Finding the biaxial strain in the (001) plane that gives Zr2Ir (I4/mcm) the wanted density

I want to know at which biaxial strain in the (001) plane the density of Zr2Ir (I4/mcm) comes to 10.043 g/cm³, within 0.009 g/cm³. To find out, I run r2SCAN calculations in VASP 6.6.1. For this question, I am limited to -0.5, 0, +0.5 and +1 %.

I start with a run at 0 % and obtain 10.167 g/cm³.
My result is too high at this point. Since stretching a crystal usually lowers its density, the next setting should be +1 %. It gives 10.042 g/cm³.
This result lies within the tolerance of the target value, so no further run is needed.
To hit 10.043 g/cm³ exactly, interpolation between the runs points to about +0.992 %.